Looking through crystals that contain oxygen for the right density

Here the task was to find, among 11 crystals that contain oxygen, a crystal with a density of 6.83 g/cm³ (tolerance 0.10 g/cm³). We worked through them one by one with SevenNet-l3i5+D3(BJ) calculations in SevenNet.

We already had the mean atomic mass for each candidate, as the table below shows.

<table>
<tr><th>candidate</th><th>structure</th><th>mean atomic mass (u)</th></tr>
<tr><td>TaBiO4</td><td>Cmc2_1</td><td>76</td></tr>
<tr><td>In2O3</td><td>Ia-3</td><td>56</td></tr>
<tr><td>HfMoO5</td><td>Pmn2_1</td><td>51</td></tr>
<tr><td>BaO</td><td>NiAs type</td><td>77</td></tr>
<tr><td>SiGeO4</td><td>P2_1/c</td><td>27</td></tr>
<tr><td>BaSrTiSnO6</td><td>I-4</td><td>49</td></tr>
<tr><td>CdO</td><td>zinc blende</td><td>64</td></tr>
<tr><td>LaNbO4</td><td>P-4m2</td><td>49</td></tr>
<tr><td>AlPO4</td><td>I-4</td><td>20</td></tr>
<tr><td>HfCd4SiO8</td><td>P2/m</td><td>56</td></tr>
<tr><td>Na2La2Sn3O10</td><td>I4/mmm</td><td>49</td></tr>
</table>

We relied on a trend from earlier results for crystals that contain oxygen: a higher mean atomic mass mostly came with a higher density.

We started with BaSrTiSnO6, which gave 6.13 g/cm³. The value was too low. Next came In2O3, a crystal with a higher mean atomic mass (56 u), and it gave 6.87 g/cm³. This was the crystal we wanted, so we stopped there.